To find which of 8 crystals of space group I-4 reaches a band gap of 1.613 eV within 0.200 eV, calculations with HSE06 in VASP 6.6.1 are made candidate by candidate. Prior to the calculations, r2SCAN was used to relax the crystal structures.

For every candidate the mean atomic mass is already known, as listed below.

| candidate | mean atomic mass (u) |
|---|---|
| BaMgZrHfO6 | 52.7 |
| MgZnSn2As4 | 78.3 |
| AlGaCu2Te4 | 91.8 |
| MgZnSiGeP4 | 39.3 |
| Hf2SiGeO8 | 48.8 |
| ScAlIn2N4 | 44.7 |
| In2HgTe4 | 134.4 |
| LiGaSiSe4 | 60.1 |

Since earlier results for crystals of space group I-4 show a higher mean atomic mass mostly going with a smaller band gap, the candidates are chosen accordingly.

The search starts with In2HgTe4, which gives 1.255 eV. That is too low, so a crystal with a lower mean atomic mass comes next: AlGaCu2Te4, whose mean atomic mass is 91.8 u. It gives 1.574 eV. Since this is within the tolerance of the target value, this crystal is the one that was looked for, found after two runs.